To find a bulk modulus of 32 GPa within 7 GPa among 9 crystals of space group Pm, we calculated the candidates one at a time with PBEsol in the unnamed plane-wave code.

Earlier calculations give the mean nearest-neighbour distance of each candidate, listed below.

| candidate | mean nearest-neighbour distance (Å) |
|---|---|
| CsKAg4IBrCl4 | 2.7193 |
| Pd3PtSi4 | 2.4251 |
| Al2AsP | 2.3956 |
| Ba4Cl3F5 | 2.6820 |
| Ba2SrPbI2Cl2F4 | 2.7581 |
| Zn2CdHgSe3S | 2.4572 |
| HfSi4GeN8 | 1.7613 |
| Cs3RbPb4Br12 | 3.0800 |
| ScAl2GaN4 | 1.9183 |

Since earlier results for crystals of space group Pm show a larger mean nearest-neighbour distance mostly going with a lower bulk modulus, the search follows that pattern when choosing candidates.

The first candidate is CsKAg4IBrCl4, with a bulk modulus of 10 GPa. Since that is too low, we pick Ba4Cl3F5, whose mean nearest-neighbour distance is smaller at 2.6820 Å. Its result is 37 GPa. That matches the target of 32 GPa, so the search ends here.